Using LDA in CP2K, we look for the biaxial strain in the (001) plane at which Na4SeS (P4/mmm) has an in-plane stress of −1.28 GPa, give or take 0.10 GPa. The settings we can compute are limited to -2, -1, +1 and +2 %.

To begin with, we calculate at −1 % and get −0.62 GPa. The value so far is too high. Since more stretching needs more tensile stress, the next setting to try is −2 %, which gave −1.27 GPa. This is close enough to the target of −1.28 GPa, and the search ends after two runs.